### Finding a target work function among films that contain titanium

This entry searches 10 films that contain titanium for a work function of 4.29 eV, within 0.06 eV. Each candidate is calculated in turn with PBE in VASP 6.6.1.

The mean nearest-neighbour distances of the candidates come from earlier calculations. They are as follows.

```
candidate      crystal structure   film  mean nearest-neighbour distance (Å)
TiN(001)               rock salt  6.4 Å                                 2.06
TiAlCoNi(110)               P4mm  8.4 Å                                 2.45
ZrTiSi4(110)                F222  4.3 Å                                 2.48
TiAu3(100)                I4/mmm  4.3 Å                                 2.74
TiAl(110)                 P4/mmm  6.0 Å                                 2.79
TiCu(100)                 P4/nmm  6.3 Å                                 2.56
TiGaSb(100)                 Fdd2  5.3 Å                                 2.63
Ti2CN(10-10)               P-3m1  5.2 Å                                 2.05
HfTiN(100)                Pmn2_1  4.7 Å                                 2.03
TiTaSiGe(100)               Pmmn  5.4 Å                                 2.56
```

The choice is guided by earlier results for films that contain titanium. In these, a larger mean nearest-neighbour distance mostly comes with a larger work function.

The first candidate is HfTiN(100). Its work function comes out at 3.48 eV. This is too low. A crystal with a larger mean nearest-neighbour distance is next: TiAlCoNi(110), with 2.45 Å. It gives 4.33 eV. This crystal is the match. The search took two runs.